Finding the biaxial strain in the (100) plane that gives NiPt2IrSi4 (Pm) a wanted in-plane stress

At which biaxial strain in the (100) plane does the in-plane stress of NiPt2IrSi4 (Pm) reach 5.338 GPa, within 1.000 GPa? We answer this with LDA calculations in VASP. The choice is limited to -3, -1.5, +1.5 and +3 %, the only settings at which runs can be made.

The search begins at -1.5 %, which gives -5.064 GPa.

Because more stretching needs more tensile stress, a value that is too low points to +1.5 %. That run gives 5.176 GPa.

That is close enough to 5.338 GPa, so we stop.